One candidate at a time, the volume per atom of 8 crystals that contain tin is calculated with PBEsol in GPAW until one comes to 18.5 Å³ within 0.6 Å³.

The table gives the known mean atomic mass for every candidate.

<table>
<tr><th>candidate</th><th>mean atomic mass (u)</th></tr>
<tr><td>SiSnC2 (Pmm2)</td><td>43</td></tr>
<tr><td>SiGeSnN4 (Cm)</td><td>39</td></tr>
<tr><td>Si4SnC5 (I-4)</td><td>29</td></tr>
<tr><td>TaSnPb2O6 (P4/mmm)</td><td>81</td></tr>
<tr><td>SiGeSn (Cm)</td><td>73</td></tr>
<tr><td>Rb2SnPbF6 (P4/mmm)</td><td>61</td></tr>
<tr><td>Ag2HgSnSe3S (Cm)</td><td>101</td></tr>
<tr><td>Ge2Sn (P3m1)</td><td>88</td></tr>
</table>

Earlier results suggest that, within crystals that contain tin, the volume per atom is mostly larger where the mean atomic mass is higher. This informs the next choice.

Starting with Ag2HgSnSe3S, the calculated volume per atom is 26.5 Å³. As the value is above the target, Rb2SnPbF6 is chosen next for its lower mean atomic mass of 61 u. It yields 21.1 Å³. By a linear estimate, the target corresponds to a mean atomic mass of about 42 u. Of the remaining candidates, SiSnC2 is closest at 43 u. Its result is 14.5 Å³. Search closed without a match. On the results so far and the rule guiding the search, the wanted crystal should have a mean atomic mass between 43 u and 61 u, but none of the untried candidates falls within that range. The nearest result was that of Rb2SnPbF6, at 21.1 Å³.